Finding the biaxial strain in the (001) plane that gives BaSi (Cmcm) a target mean nearest-neighbour distance

The task is to find the biaxial strain in the (001) plane that gives BaSi (Cmcm) a mean nearest-neighbour distance of 2.9513 Å, to within 0.0020 Å. The runs use PBE in SIESTA. Calculations are available only at the following settings: -3, -1.5, 0, +1.5 and +3 %.

At 0 %, the result is 2.9694 Å. So far the result is too high. It is known that stretching a crystal usually moves its atoms apart. The search therefore continues with -1.5 % and obtains 2.9600 Å. The linear estimate from the last two runs is about -2.9 %. We take -3 %, the nearest setting available, and obtain 2.9523 Å. That falls within the tolerance, which ends the search. It took three runs in total.